This section follows a search through 14 crystals with the zinc-blende structure for a refractive index of 2.6, with a tolerance of 0.1, where each candidate was calculated in turn with PBE in Quantum ESPRESSO 7.5.

The table below lists the band gap of each candidate, as known from earlier calculations.

\begin{tabular}{lr}
\hline
candidate & band gap (eV) \\
\hline
CaS & 3.651 \\
TlCl & 3.254 \\
TlI & 2.653 \\
BSb & 0.768 \\
ScP & 1.623 \\
MgSe & 2.534 \\
TlF & 3.184 \\
TlBr & 2.935 \\
ZnS & 2.009 \\
RbF & 4.691 \\
ScN & 2.437 \\
SiC & 1.375 \\
ScAs & 1.569 \\
LiCl & 5.950 \\
\hline
\end{tabular}

Earlier results for crystals with the zinc-blende structure show that those with a larger band gap mostly have a lower refractive index, and this guided the choice of candidates. Starting with ScP, the calculation yields 2.9. To bring the value down, the search moves to a larger band gap and takes ScN (2.437 eV), which gives 2.6. The search closes with ScN, whose value of 2.6 meets the target of 2.6, after two runs.